Using LDA in Quantum ESPRESSO, we determined the biaxial strain in the (111) plane required for the volume per atom of SiC (zinc blende) to equal 10.06 Å³ within 0.02 Å³. Runs are available at -1, -0.5, 0, +0.5 and +1 % and at no other settings.

The first run was performed at 0 % and gave 10.14 Å³. The value obtained so far was too high. Since stretching a crystal usually gives it more volume, the next run used -1 %, which gave 9.96 Å³. A straight line through the last two points reaches the target at about -0.44 %. The nearest available setting is -0.5 %, which gave 10.05 Å³. The result is within the tolerance, and no further runs were needed. In total the search took three runs.